The task is to determine the biaxial strain in the (110) plane that brings the Fermi velocity of InCoCuAu (F-43m) to 4.54 ×10⁵ m/s ± 0.01 ×10⁵ m/s, by calculations with LDA in VASP. Runs can be performed at -3.6, -2.4, -1.2 and 0 % and at no other settings.

Run one is made at 0 % and gives 4.43 ×10⁵ m/s. A value too low at the extreme setting leaves settings on one side only. Of these, -1.2 % comes next. Its result is 4.45 ×10⁵ m/s. The direction was right and the step too short. At -3.6 %, further on, the value is 4.54 ×10⁵ m/s. This meets the tolerance. The search is complete.